**Matching a required effective electron mass of Ge2Sn2Te3Se (Cm) through the strain along [001] under uniaxial stress**

For Ge2Sn2Te3Se (Cm), the strain along [001] under uniaxial stress was varied to bring the effective electron mass to 0.18 mₑ, within 0.01 mₑ. Each run was a PBE calculation in GPAW 26.7.0. Calculations could be done only for the settings -1.6, 0, +0.8 and +1.6 %, and no values between or beyond these were available.

At 0 %, the first calculation gave 0.22 mₑ. The value was above the target. Since one run could not show the direction, a second run was made at +1.6 %, which gave 0.15 mₑ. A straight line through the last two runs reached the target at about +0.91 %. The nearest available setting was +0.8 %, which gave 0.18 mₑ. The result was within the tolerance, and the search ended here after three runs.